We want the volume per atom of YNbCS (R3m) to be 15.59 Å³, within 0.03 Å³. The question is which pressure gives this. Calculations with r2SCAN in VASP answer it. The allowed settings are 0, 1.5, 3 and 6 GPa. We cannot run a calculation at any other setting.

The first run is at 0 GPa. It gives 15.91 Å³. The value so far is too high. We know that pressure lowers the volume per atom. So the next setting is 1.5 GPa, on the side this points to. It gives 15.76 Å³. By a linear estimate, the target is reached at about 3.2 GPa. We take 3 GPa, the nearest setting. The run gives 15.61 Å³. This value is close enough to the target of 15.59 Å³. The search stops here.